Goal: a transverse speed of sound of 2.746 km/s, within 0.080 km/s, among 11 crystals that contain tungsten. The transverse speed of sound comes from PET-OMAD-S calculations in UPET 0.3.1, one candidate at a time.

Earlier calculations already give the volume per atom for every candidate. These values are collected in the following table.

```
candidate,volume per atom (Å³)
WTeS (F-43m),21.80
WSnO5 (Pmc2_1),15.82
TiWSi4 (Cmme),13.60
K3W4O12 (Im-3m),12.42
TaWO4 (Cmmm),11.32
TaWCN (Cm),10.52
WMoSi2Ge2 (P4mm),14.08
IrW (Pmma),14.72
Ru6WMo (P-6m2),13.81
WMo3N4 (C2/m),9.83
Ta3V2WC6 (P-6),10.87
```

The choice is guided by earlier results for crystals that contain tungsten. In these, crystals with a larger volume per atom mostly have a lower transverse speed of sound.

The first candidate is TiWSi4, and its transverse speed of sound comes out as 3.748 km/s. That is too high, so the next candidate should have a larger volume per atom: WSnO5, with 15.82 Å³. It gives 2.266 km/s. A straight line through the last two results puts the target at a volume per atom of about 15.10 Å³. Of those left, IrW comes nearest (14.72 Å³). It gives 2.791 km/s. That matches the target of 2.746 km/s, and the search stops after three runs.